Search over biaxial strain in the (001) plane for a given minimum direct gap of Pb5Te3Se2 (C2/m)

This part of the data set records a search for the biaxial strain in the (001) plane that brings the minimum direct gap of Pb5Te3Se2 (C2/m) to 0.267 eV, to within 0.005 eV, using calculations with LDA in CP2K 2026.2. Runs can be carried out at -1, -0.5, 0, +0.5 and +1 % and at no other settings.

The search begins at 0 %, where the result is 0.251 eV.

The value is below the target. Since one run alone does not tell in which direction to go, a second one follows at +1 %, giving 0.284 eV.

A linear estimate from the last two runs places the target near +0.48 %, so the next run is made at the nearest available setting, +0.5 %. It yields 0.270 eV.

As this lies within the tolerance of the target, the search ended at this point.